The task is to find the share of Ag replaced by Ni at which Al3Ag2 (P-3m1) has a volume per atom of 15.872 Å³, within 0.200 Å³. I use PBE calculations in VASP 6.6.1 for it. Keep in mind that the setup allows 0, 25, 50, 75 and 100 % and nothing else.

Starting at 75 %, I get a value of 14.871 Å³. Too low so far, and one point does not show which way to move. A second run at 25 % gives 16.983 Å³. From the last two runs, a linear estimate gives about 51 %. The nearest available setting is 50 %, and there I get 15.809 Å³. This meets the target 15.872 Å³ within the tolerance, so no further runs are needed.